Finding a crystal with a chosen volume per atom among crystals of space group F-43m that contain platinum

Our search covers 9 crystals of space group F-43m that contain platinum. The target is a volume per atom of 13.174 Å³ with a tolerance of 0.100 Å³. Each step is one calculation with LDA in VASP. The mean atomic mass is already known for every candidate. It is listed below.

\begin{tabular}{lr}
\hline
candidate & mean atomic mass (u) \\
\hline
LiGaInPt & 96.64 \\
MnAlAgPt & 96.22 \\
TaMnAlPt & 114.49 \\
Be5Pt & 40.02 \\
MnGaAgPt & 106.90 \\
MnAgPtSn & 119.15 \\
MnAgPtGe & 107.63 \\
LiGaAgPt & 94.90 \\
MnAgPtPb & 141.27 \\
\hline
\end{tabular}

Earlier results for crystals of space group F-43m that contain platinum show that those with a higher mean atomic mass mostly have a larger volume per atom. We use this to guide the choice.

Our first calculation is for MnAgPtGe. The volume per atom is 14.845 Å³.

Too high. To bring the value down, we move to a lower mean atomic mass. The next candidate is LiGaAgPt with 94.90 u, and it gives 14.372 Å³.

The value is above the target. We therefore choose Be5Pt, which has a lower mean atomic mass of 40.02 u, and obtain 8.544 Å³.

In all, three runs were made, and none produced the crystal we were after. The rule that steered the search, read together with these results, places the wanted mean atomic mass between 40.02 u and 94.90 u. No untried candidate has a value there. The closest was LiGaAgPt, at 14.372 Å³.